# Screening of crystals of space group P6/mmm for a given elastic constant C33

This search aims to identify, among 14 crystals of space group P6/mmm, one whose elastic constant C33 equals 238.8 GPa within 10.0 GPa. The elastic constant C33 of each candidate is computed individually with PBEsol in the unnamed code.

The table below lists the mean nearest-neighbour distance of each candidate, as obtained in earlier calculations.

```
candidate  mean nearest-neighbour distance (Å)
YB2                                     2.1558
Nb4Cu3                                  2.5463
Cu2Mo                                   2.4409
Ti4Al3                                  2.5552
YPt6B2                                  2.2279
LaPd5                                   2.7312
ThCu2                                   2.6802
LaAg2                                   2.9322
ThLaRu6B4                               2.3328
GaRu3Ge2                                2.5358
CaPd5                                   2.7090
GaCo3Ge2                                2.3903
Mn3ZnGe2                                2.4585
ThLaIr6B4                               2.3889
```

The choice of the next candidate is guided by earlier results for crystals of space group P6/mmm, in which a larger mean nearest-neighbour distance is mostly accompanied by a lower elastic constant C33. The search starts with CaPd5, for which the calculation gives 269.6 GPa. This is above the target, so a crystal with a larger mean nearest-neighbour distance is taken next. The choice is LaPd5, whose mean nearest-neighbour distance is 2.7312 Å, and it gives 243.7 GPa. This satisfies the tolerance, so the crystal is the one sought. The search required two runs in total.